I looked for a crystal among 8 films with (11-20) faces with an electron affinity of 2.290 eV within 0.080 eV, calculating one candidate at a time with LDA in VASP 6.6.1. The structures used here were relaxed beforehand with PBE. Previous calculations provide the band gap for all candidates, as follows:

| candidate | crystal structure | film | band gap (eV) |
|---|---|---|---|
| KCaCO3F(11-20) | P-6m2 | 7.7 Å | 3.771 |
| CaMg2Bi2(11-20) | P-3m1 | 4.8 Å | 1.211 |
| Mg2AsI(11-20) | R3m | 4.4 Å | 1.779 |
| ZnSiN2(11-20) | P3m1 | 6.2 Å | 1.266 |
| Cs2RbNaI4(11-20) | – | 11 Å, Na at the surface | 3.134 |
| ZnHgSe2(11-20) | P3m1 | 4.2 Å | 1.859 |
| Al2InP3(11-20) | P3m1 | 8.0 Å | 1.368 |
| AlGaSbAs(11-20) | P3m1 | 4.2 Å | 1.563 |

For films with (11-20) faces, earlier results show a smaller electron affinity mostly in those with a larger band gap. The search follows this.

The first candidate is ZnSiN2(11-20), with an electron affinity of 4.473 eV. The value is too high, so a larger band gap is needed. KCaCO3F(11-20), at 3.771 eV, gives 2.240 eV. That meets the target of 2.290 eV, and the search stops after two runs.